At what share of Mg replaced by Ca does the bulk modulus of Mg2Ge (antifluorite) come to 38.07 GPa? A result within 0.40 GPa is accepted, and each run is made with PBEsol in VASP. Calculations can be carried out at the following settings only: 0, 12.5, 50, 75 and 100 %.

A starting value of 39.26 GPa is obtained at 75 %. As the result lies too high and one run gives no direction, a second calculation is carried out at 12.5 %. It yields 50.16 GPa.

The change went the wrong way, and the search is turned around. At 100 %, a value of 37.42 GPa is found. The target 38.07 GPa lies between the results for the neighbouring settings 75 % and 100 %, but neither result falls within the tolerance. The closest is obtained with 100 %, namely 37.42 GPa. A straight line between the two results reaches the target at about 91 %.

A summary of all runs is given in the following table, arranged in the order in which they were made.

| share replaced (%) | bulk modulus (GPa) |
|---|---|
| 75 | 39.26 |
| 12.5 | 50.16 |
| 100 | 37.42 |